## Crystals of space group Cm screened by volume per atom

PBE calculations in VASP, done one candidate at a time, are used to find which of 10 crystals of space group Cm has a volume per atom within 0.60 Å³ of 10.43 Å³.

We already have the mean atomic mass for each crystal, as follows.

<table>
<tr><th>candidate</th><th>mean atomic mass (u)</th></tr>
<tr><td>Al2GaBN4</td><td>24</td></tr>
<tr><td>Ga5InAs6</td><td>76</td></tr>
<tr><td>Al2GaBAs4</td><td>54</td></tr>
<tr><td>Zn3Cd5S8</td><td>63</td></tr>
<tr><td>Mg3ZnSe4</td><td>57</td></tr>
<tr><td>Cs4Sb3AsP2</td><td>103</td></tr>
<tr><td>Zr2FeSe2S2</td><td>66</td></tr>
<tr><td>ZrTi2Nb2N5</td><td>44</td></tr>
<tr><td>Al2GaBP4</td><td>32</td></tr>
<tr><td>TaNb5C5</td><td>64</td></tr>
</table>

Earlier results for crystals of space group Cm show that those with a higher mean atomic mass mostly have a larger volume per atom, and we use this to guide the choice. Starting with Zr2FeSe2S2, we obtain 21.45 Å³. The result lies above the target, so we pick ZrTi2Nb2N5, whose mean atomic mass of 44 u is lower. Its result is 10.63 Å³. With this result inside the tolerance, the search stops here, after two runs.